**Searching among crystals of space group P2/m for a prescribed effective hole mass**

Which of 12 crystals of space group P2/m has an effective hole mass of 0.60 mₑ, within 0.02 mₑ, is examined here with r2SCAN in VASP, the effective hole mass being calculated for one candidate at a time. The geometries used here had been obtained beforehand by relaxation with PBE+D3(BJ).

Values of the band gap are available from earlier calculations for all candidates and are collected in the table below.

| candidate | band gap (eV) |
|---|---|
| HfPtSe2S2 | 0.644 |
| InAgI4 | 0.764 |
| GeSn3Se8 | 0.335 |
| Mo2SeS3 | 0.792 |
| ZrTiN2Cl2 | 1.274 |
| HfPtS4 | 0.867 |
| BiSbTe3 | 0.342 |
| TiPtS4 | 0.445 |
| GeSnS4 | 1.096 |
| ZrPtSe2S2 | 0.538 |
| ZrPtS4 | 0.772 |
| PtSnSe2S2 | 0.438 |

For crystals of space group P2/m, it is known from earlier results that the effective hole mass is mostly larger where the band gap is larger. This relation served as a guide in the search. The first crystal examined is BiSbTe3, and its effective hole mass is 0.06 mₑ. The value is too low, and HfPtS4, having a larger band gap of 0.867 eV, is therefore examined. It gives 0.59 mₑ. This crystal is therefore the one that was sought, and the search was concluded after two runs.